A wanted width of the top valence band for TlCl (rock salt) by adjusting the pressure

At which pressure does the width of the top valence band of TlCl (rock salt) reach 3.4 eV, within 0.2 eV? Runs with PBEsol in the unnamed code answer this. Only the settings -2, -1, 0, 3, 7 and 15 GPa are available for calculation, and no values in between can be run.

At 0 GPa, the first calculation gives 2.6 eV. The value is too low. One run gives no direction, so the next run is at 7 GPa, giving 4.0 eV. A linear estimate puts the target at roughly 4.0 GPa, so the next run is at 3 GPa, the closest setting. It gives 3.3 eV. Since the result is within the tolerance, the search ends.